Using PBEsol in VASP 6.6.1, the share of S replaced by Te is varied until the shear modulus of PtS (P4_2/mmc) lies within 0.90 GPa of 33.35 GPa. Only the settings 0, 25, 50, 75 and 100 % were available for the runs.

A first run is made at 50 % and gives 17.42 GPa. The result lies below the target. To find out which way to move, the next run is made at 0 %, which gives 33.85 GPa. Here the target of 33.35 GPa is met within the tolerance, after two runs in total. Exactly 33.35 GPa would, by interpolation between the runs, correspond to about 1.5 %.